**Locating a crystal with a set substitution energy among point defects in crystals that contain aluminium**

Among 11 point defects in crystals that contain aluminium, a substitution energy of 4.279 eV, within 0.200 eV, is sought. Each candidate is calculated in turn with PBEsol in the unnamed plane-wave code.

Values of the distance to the site's neighbours, taken from earlier calculations, are listed for all candidates.

| candidate | crystal structure | defect | mean distance to neighbours (Å) |
|---|---|---|---|
| TaNbAl2N4O2 | P1 | Si-doped, cell of 30 atoms | 2.48 |
| Al3GaIn2N6 | Cm | C-doped, cell of 36 atoms | 2.02 |
| Ba3Al3Ga2 | P6_3/mmc | La-doped, cell of 32 atoms | 3.49 |
| LaAlNi4 | P-6m2 | Cd-doped, cell of 36 atoms | 2.53 |
| AlAs | NiAs type | Si-doped, cell of 72 atoms | 2.60 |
| Al4NiPtIrRu | Pmmm | Zn-doped, cell of 32 atoms | 2.78 |
| TiV3Al2C2 | P3m1 | Cd-doped, cell of 32 atoms | 2.85 |
| MnAl2FeRh4 | P4/mmm | Mg-doped, cell of 32 atoms | 2.62 |
| SrCaZr2Al8 | R3m | Nb-doped, cell of 48 atoms | 3.15 |
| HfNbAlC | P-3m1 | B-doped, cell of 32 atoms | 2.26 |
| Ga3AlAs4 | P-4m2 | Si-doped, +1% biaxial strain in the (001) plane, cell of 32 atoms | 2.40 |

Earlier results for point defects in crystals that contain aluminium show that a larger distance to the site's neighbours mostly goes with a lower substitution energy. This guides the choice of candidates.

First candidate: Zn-doped Al4NiPtIrRu. Its substitution energy comes out as 2.020 eV. The value falls short of the target, so the next candidate has a smaller distance to the site's neighbours. B-doped HfNbAlC, at 2.26 Å, gives 1.475 eV. Against the rule of thumb, B-doped HfNbAlC moved the result away from the target. The distance to the site's neighbours does not decide alone. To raise the result, the next crystal has a smaller distance to the site's neighbours: C-doped Al3GaIn2N6, at 2.02 Å. Its calculation gives 4.367 eV. The result is within the tolerance. This crystal is the one sought, found after three runs.